Biaxial strain in the (001) plane as a route to a target strain normal to the plane in HfCl4 (P2/c)

At which biaxial strain in the (001) plane does the strain normal to the plane of HfCl4 (P2/c) reach −0.48 %, within 0.10 %? Calculations with rev-vdW-DF2 in Quantum ESPRESSO answer this. A run can be set up at -2, -1, +1 and +2 %, but not at any other setting.

Starting at −1 %, the calculation gives 0.50 %. So far the result is too high. It is known that a crystal that is stretched in a plane usually gets thinner across it. This points to +2 % as the next setting, which gives −0.91 %. A linear estimate from the last two runs points to about +1.1 %. The closest setting on offer is +1 %. It gives −0.49 %. This is within tolerance: −0.49 % at +1 %. The search stops here, after three runs.